Setting biaxial strain in the (11-20) plane to obtain a target volume per atom for YAl3Ga2N6 (P3m1)

For YAl3Ga2N6 (P3m1), the biaxial strain in the (11-20) plane was sought at which the volume per atom equalled 12.205 Å³ to within 0.030 Å³. The runs used PET-OMAD-S in UPET. Runs were possible only at the following settings: 0, +1, +2 and +3 %.

Starting at 0 %, the calculated value was 11.879 Å³.

The run left the value too low. As stretching a crystal usually gives it more volume, the setting was moved to +1 %, and the result was 12.036 Å³.

A straight line through the last two runs reached the target at about +2.1 %. The nearest setting available was +2 %, which gave 12.204 Å³.

This met the tolerance, and no further runs were needed. In total, three runs were made.

For reference, the runs described above are listed below in the order in which they were made.

```
strain (%)  volume per atom (Å³)
0                         11.879
1                         12.036
2                         12.204
```